Sought: a crystal among 11 films that contain indium with a band gap of 1.59 eV, to within 0.06 eV. Calculations use PBEsol in VASP, one candidate after another.

The following values of mean nearest-neighbour distance for the candidates come from earlier calculations.

```
candidate         crystal structure                     film  mean nearest-neighbour distance (Å)
AlGa2In2As5(100)               Imm2                    4.1 Å                               2.4493
AlInO3(11-20)                   R3m                    8.1 Å                               1.8918
InCuO2(11-20)                  R-3m                    5.0 Å                               1.8829
In5SbP4(11-20)                  R3m                    4.2 Å                               2.5171
GaInSbN(11-20)                  R3m                    5.8 Å                               2.1337
InBi(100)                    P4/nmm                    9.8 Å                               3.1202
Ga5InAs6(10-10)                P31m                   18.2 Å                               2.4520
InPdSn2(11-20)                P-3m1                    8.9 Å                               2.7143
Ga2InSb2As(100)               I-4m2                    5.5 Å                               2.7650
AlGaInAu2(0001)                   –  13 Å, Al at the surface                               2.6115
NbInO4(001)                    P2/c                    7.7 Å                               1.9277
```

The choice rests on earlier results for films that contain indium, in which a larger mean nearest-neighbour distance mostly comes with a smaller band gap.

1. The first calculation, for AlGa2In2As5(100), gives 1.29 eV.
2. The result is too low. Next is GaInSbN(11-20), whose mean nearest-neighbour distance is smaller at 2.1337 Å, and it gives 0.00 eV.
3. The result for GaInSbN(11-20) moved away from the target, against the rule of thumb, so mean nearest-neighbour distance is not all that counts. The search goes on. Since the value is too low, AlInO3(11-20) follows, with its smaller mean nearest-neighbour distance of 1.8918 Å. The result is 1.59 eV.

This crystal is the one that was looked for, so the search ends here.